The target is a uniaxial stress of −1.718 GPa for ScZnInO4 (R3m), with a tolerance of 0.300 GPa. The setting varied is the strain along [11-20] under uniaxial stress. Each run uses LDA in VASP. Calculations are available only at -2, -1, +1 and +2 %.

The first run is at +2 %. It gives 2.853 GPa.

A result that is too high calls for a change of setting. The change is chosen because more stretching needs more tensile stress. −1 % is taken next. It yields −1.524 GPa.

The target of −1.718 GPa is reached within the tolerance. The search ends after two runs.